### Matching a target Fermi velocity in LaS (rock salt) by varying the pressure

The target is a Fermi velocity of 8.698 ×10⁵ m/s for LaS (rock salt), to within 0.020 ×10⁵ m/s. Runs with PBE in PySCF 2.15.1 at different values of the pressure are used to locate it. The geometries were taken from an earlier relaxation with PBEsol. The calculations are restricted to the following settings: 0, 1.5, 3, 4.5 and 6 GPa.

The first run, at 0 GPa, gives 8.497 ×10⁵ m/s. With the first run at the extreme setting and its value too low, there is no room to move outward. The search proceeds with 1.5 GPa and obtains 8.601 ×10⁵ m/s.

Based on a linear estimate through the last two runs, the target should lie at about 2.9 GPa. At 3 GPa, the nearest available setting, the result is 8.698 ×10⁵ m/s. This is within the tolerance of the target, so the search ends here.